Using PBEsol in Quantum ESPRESSO 7.5, we calculate the formation energy of 10 crystals that contain niobium one by one until we find a value within 0.1000 eV/atom of -1.1387 eV/atom. We already have the mean atomic mass for all candidates, as listed here.

| candidate | structure | mean atomic mass (u) |
|---|---|---|
| NbRhPb | half-Heusler | 134.3 |
| Ta3Nb2 | I4/mmm | 145.7 |
| Ta2NbN5 | Cmc2_1 | 65.6 |
| Zr3TiNb2N6 | C2/m | 49.3 |
| TaNb3Sb4 | C2 | 118.3 |
| Sc2NbO5 | Cmc2_1 | 32.9 |
| Ta2Nb2VN5 | Imm2 | 66.9 |
| Sr3TiNb2O9 | P-3m1 | 42.7 |
| NbMoN2 | P4/mmm | 54.2 |
| Ba2NbAlO6 | Fm-3m | 49.1 |

We rely on a trend seen earlier for crystals that contain niobium: where the mean atomic mass is higher, the formation energy is mostly higher as well. This helps decide which candidate comes next.

The calculation for NbRhPb, our first candidate, returns -0.1454 eV/atom.

Since the value is too high, the next choice is TaNb3Sb4, whose mean atomic mass of 118.3 u is lower. It yields -0.1666 eV/atom.

To bring the value down toward the target, we try a lower mean atomic mass. Ta2Nb2VN5, at 66.9 u, gives -1.1690 eV/atom.

This is close enough to the target, and the search among the candidates ends here after three runs.